Calculations with PBEsol in the unnamed code determine the pressure at which the band gap of SrSc2HfO6 (Imm2) comes to 3.915 eV, within 0.005 eV. The available settings are limited to 0, 4, 8 and 16 GPa.

Starting at 0 GPa gives a value of 3.855 eV.
With the extreme setting, the first result was too low. The search therefore continued on the one remaining side with 8 GPa, which gave 3.913 eV.
The target of 3.915 eV is met within the tolerance, and the search is complete.